**Adjusting pressure to obtain a given volume per atom for Ta2ZnO6 (C2/m)**

The question is at which pressure the volume per atom of Ta2ZnO6 (C2/m) reaches 12.2 Å³, within 0.1 Å³. I answer it with PBEsol calculations in VASP 6.6.1. The protocol allows runs at 0, 5, 10, 15 and 20 GPa and at no other settings.

My first calculation is at 5 GPa, with a result of 11.7 Å³. The last run left the value too low. Given that pressure lowers the volume per atom, the next setting should be 0 GPa. With it I get 12.2 Å³. The result lies within the tolerance. I end the search after two runs.